The question is which of 9 crystals of space group P3m1 reaches a volume per atom of 18.424 Å³ to within 0.200 Å³. Candidates are calculated one after another with rev-vdW-DF2 in VASP.

Known mean atomic mass of the candidates:

| candidate | mean atomic mass (u) |
|---|---|
| NbReSe3S | 91 |
| TiVSe3S | 61 |
| ZrVSe3S | 69 |
| Mo4Te7S | 109 |
| HfTiSe3S | 83 |
| Mo4Te5SeS2 | 97 |
| CrTeSe | 86 |
| Si4Ge2SnC3 | 41 |
| CrAsBr | 69 |

The choice is guided by earlier results for crystals of space group P3m1: in most of them, a higher mean atomic mass is accompanied by a larger volume per atom.

The search starts with Si4Ge2SnC3, which gives 14.925 Å³. Since the value lies below the target, ZrVSe3S is chosen for its higher mean atomic mass of 69 u. Its result is 21.640 Å³. The last two results, taken on a straight line, point to a mean atomic mass of about 56 u. The next candidate is therefore TiVSe3S (61 u), giving 19.945 Å³. After three runs, the search was stopped. The selection rule, applied to the data collected, places the required mean atomic mass between 41 u and 61 u. No untried candidate lies within these bounds. Nearest result: TiVSe3S, with 19.945 Å³.